The question for WMoO6 (Imma) is which biaxial strain in the (100) plane puts its density at 5.65 g/cm³, allowing 0.01 g/cm³ either way. We find out with PBEsol calculations in Quantum ESPRESSO 7.5. Only the settings -0.5, 0, +0.5 and +1 % were available for the calculations.

The first run, at +1 %, gives 5.49 g/cm³. The value so far is too low. Since stretching a crystal usually lowers its density, the next setting should lie on the side that corrects this, so we try +0.5 %, which gives 5.54 g/cm³. Going by a straight line through the last two runs, the target lies at about −0.60 %. So the next run is at −0.5 %, the nearest possible setting, which gives 5.65 g/cm³. That is close enough to the target of 5.65 g/cm³, and the search stops after three runs.

For reference, every run from this section is collected in the following table, in the order it was carried out.

| strain (%) | density (g/cm³) |
|---|---|
| 1 | 5.49 |
| 0.5 | 5.54 |
| −0.5 | 5.65 |